Calculations with WC in SIESTA were used to determine the biaxial strain in the (0001) plane at which LaGaO3 (R-3c) attains a volume per atom of 12.055 Å³, within 0.030 Å³. Within this study, runs can be made at 0, +1.2, +2.4 and +3.6 % and at no other setting.

Starting from 0 %, we obtain 11.853 Å³. At this stage the result was too low. It is known that stretching a crystal usually gives it more volume, so +2.4 % was chosen next, giving 12.245 Å³. Linear estimation from the last two results places the target near +1.2 %, so we ran +1.2 %, which yields 12.046 Å³. This lies within the tolerance, and the search for 12.055 Å³ ended after three runs.

In the following table, the runs are collected in the order in which they were carried out.

| strain (%) | volume per atom (Å³) |
|---|---|
| 0 | 11.853 |
| 2.4 | 12.245 |
| 1.2 | 12.046 |